Target: density of LiPdPt6 (P4/mmm) equal to 17.76 g/cm³ ± 0.01 g/cm³, varying the strain along [001] under uniaxial stress. Method: PBE, run in GPAW 26.7.0. The set of permitted settings is restricted to -3, -2, -1 and 0 %.

The search begins at 0 %, where the value obtained is 17.71 g/cm³. It is known that stretching a crystal usually lowers its density. With the present value too low, the next run uses -2 % and gives 17.80 g/cm³. From the last two runs a linear estimate gives about -1.1 %, so the next run is at -1 %, the nearest setting to it. It returns 17.76 g/cm³. The tolerance is met, and no further runs are needed. The search took three runs.